Finding the biaxial strain in the (0001) plane that gives BaAlSiH (P3m1) a target volume per atom

The aim was a volume per atom of 20.11 Å³ for BaAlSiH (P3m1), to within 0.03 Å³, by adjusting the biaxial strain in the (0001) plane. The calculations used PBEsol in the unnamed plane-wave code. The available settings are limited to -2.4, -1.6, -0.8 and 0 %, so the answer has to be taken from among these.

At -2.4 %, the calculation gives 19.73 Å³. Because stretching a crystal usually gives it more volume, and the current value is too low, the appropriate next step is -1.6 %. The run there gives 19.92 Å³. Linearly, the target would be reached at about -0.80 %. The nearest setting available is -0.8 %, and it yields 20.11 Å³. With the result inside the tolerance, the search stops at this point.

Below is a summary of every run mentioned above, listed in the order in which it was made.

| strain (%) | volume per atom (Å³) |
|---|---|
| -2.4 | 19.73 |
| -1.6 | 19.92 |
| -0.8 | 20.11 |